## Finding the biaxial strain in the (001) plane that gives In4SbAsP2 (P-4m2) the density we want

At what biaxial strain in the (001) plane does the density of In4SbAsP2 (P-4m2) reach 5.255 g/cm³, to within 0.005 g/cm³? In this example we answer that question with GFN1-xTB calculations in tblite 0.8.0. You cannot pick any setting you like, though. A run can be carried out at -1.5, -0.75, 0, +0.75 and +1.5 % only.

Starting at 0 %, we obtain 5.200 g/cm³. So far the value is too low. Since stretching a crystal usually lowers its density, the next setting to try is -0.75 %, which gives 5.226 g/cm³. Using a linear estimate based on the last two runs, the target should lie at about -1.59 %. We try -1.5 %, the nearest available setting, which gives 5.253 g/cm³. This lies within the tolerance, so the search is finished after three runs.

To sum up, the following table gathers the runs described so far, listed in the order in which they were done.

| strain (%) | density (g/cm³) |
|---|---|
| 0 | 5.200 |
| -0.75 | 5.226 |
| -1.5 | 5.253 |